Target band gap among crystals of space group R3

The 10 crystals of space group R3 are searched for a band gap of 2.224 eV, within 0.100 eV, by calculating one candidate at a time with PBE in GPAW 26.7.0.

Known mean atomic mass of the candidates:

| candidate | mean atomic mass (u) |
|---|---|
| MgGeSn2O6 | 43 |
| Hf2MnZnO6 | 57 |
| Na2TiWO6 | 37 |
| ScAlGa2Se6 | 69 |
| AlNi2SbO6 | 36 |
| LuY3O6 | 54 |
| SiGe4Sn3 | 84 |
| Al2GaInSe6 | 71 |
| HfZn2SiO6 | 43 |
| Ni3RuSn4 | 94 |

Earlier results for crystals of space group R3 show that a higher mean atomic mass mostly goes with a smaller band gap. This guides the choice among the candidates. For Ni3RuSn4, the first candidate, the band gap is 0.000 eV. Since the value is too low, the search moves to a lower mean atomic mass: Al2GaInSe6 (71 u), giving 0.000 eV. The result is too low, so MgGeSn2O6 follows, with a lower mean atomic mass of 43 u. It yields 1.929 eV. A straight line through the last two results puts the target at a mean atomic mass of about 39 u. Of those left, Na2TiWO6 comes nearest (37 u) and gives 2.256 eV. This crystal meets the target 2.224 eV within the tolerance and ends the search after four runs.